Finding the share of Al replaced by Ta that gives AlB2 (P6/mmm) a chosen mean nearest-neighbour distance

At what share of Al replaced by Ta does the mean nearest-neighbour distance of AlB2 (P6/mmm) reach 1.9479 Å, to within 0.0004 Å? We answer this with calculations using PBEsol in VASP 6.6.1. Only the settings 0, 33.3, 66.7 and 100 % are open to calculation, and no values in between can be tried.

Starting at 100 %, we find 1.9966 Å. Starting at an end of the range gave a value that was too high. That leaves a single direction to search in, and the next choice is 33.3 %. It yields 1.9492 Å. The last step went the right way but not far enough, so we go on to 0 %. This gives 1.9481 Å. This result lies within the tolerance, which completes the search.